At which biaxial strain in the (001) plane does the mean nearest-neighbour distance of TaNbMo2 (Heusler) reach 2.7350 Å, within 0.0010 Å? This is answered with PBEsol calculations in Quantum ESPRESSO. The accessible settings are limited to -3, -2, -1 and 0 %, and no intermediate values can be run.

The search starts at 0 %, which gives 2.7648 Å.
Because stretching a crystal usually moves its atoms apart, a value that is too high indicates which side to search next. The choice is -2 %, giving 2.7440 Å.
The last two runs, joined by a straight line, put the target near -2.9 %. -3 % is the closest available setting and gives 2.7351 Å.
The search is complete, since this value is within the tolerance.